**Which of the crystals that contain tantalum has the wanted maximum zone-centre phonon frequency without LO shift?**

Task: among 8 crystals that contain tantalum, find one with a maximum zone-centre phonon frequency without LO shift of 510.38 cm⁻¹, within 10.00 cm⁻¹. Each candidate is calculated separately with vdW-DF in SIESTA 5.4.2.

For each candidate, the volume per atom was obtained in earlier calculations. The values are collected here.

```
candidate	structure	volume per atom (Å³)
TaN	WC type	11.204
TaHgO3	cubic perovskite	13.383
TaCdO3	cubic perovskite	13.286
MgTaO3	cubic perovskite	13.010
TaAl	P4/mmm	17.267
HfTaC2	P-4m2	15.333
TaZnO3	cubic perovskite	12.922
Li2TaNbO6	R-3	11.156
```

Among crystals that contain tantalum, earlier results show that a larger volume per atom mostly goes with a lower maximum zone-centre phonon frequency without LO shift. We use this to choose the next candidate.

As a first candidate, TaHgO3 gives 437.60 cm⁻¹. Since the result is too low, we pick a crystal with a smaller volume per atom, namely TaZnO3 (12.922 Å³), and get 518.65 cm⁻¹. This crystal matches the target of 510.38 cm⁻¹ within the tolerance, so it is the one we were looking for.